Among 10 crystals of space group P2/m, I looked for one with a Debye temperature of 223 K, give or take 20 K. Each candidate was calculated separately with PBEsol in VASP.

These are the candidates, along with their mean atomic mass, which is already known:

```
candidate   mean atomic mass (u)
SiGeSn2O8                     39
CaY2Te2Se2                    90
ScAlIn2N4                     45
NaSbTeSe                      88
ScInAg2S4                     63
Mg4ZrSnO8                     31
Na4MgCdCl8                    37
YScAlInN4                     41
ZrHf3O8                       63
TaSbO5                        55
```

The earlier results for crystals of space group P2/m point to a trend: a higher mean atomic mass mostly goes along with a lower Debye temperature. That's what guides the choice here.

The first calculation is for TaSbO5. It gives 449 K. Since the result is above the target, I picked a crystal with a higher mean atomic mass, NaSbTeSe with 88 u, and got 213 K. This one meets the target of 223 K, so the search ends here after two runs.